# Finding the pressure at which Y (hcp) has the desired density

The aim is to find the pressure at which the density of Y (hcp) comes to 8.06 g/cm³, within 0.30 g/cm³. Calculations with PBE in the unnamed code are used for this. The available settings are limited to -2, -1, 0, 3, 7, 15, 30, 50, 75 and 100 GPa, and no runs can be made at other values.

At 0 GPa, the first calculation yields 4.49 g/cm³. As pressure raises the density, and the present result is too low, the setting 30 GPa lies on the appropriate side. Its run gives 6.78 g/cm³. A linear estimate through the two latest runs gives about 46.8 GPa. The run at the nearest setting, 50 GPa, yields 7.85 g/cm³. This is within the tolerance, and the search ends here.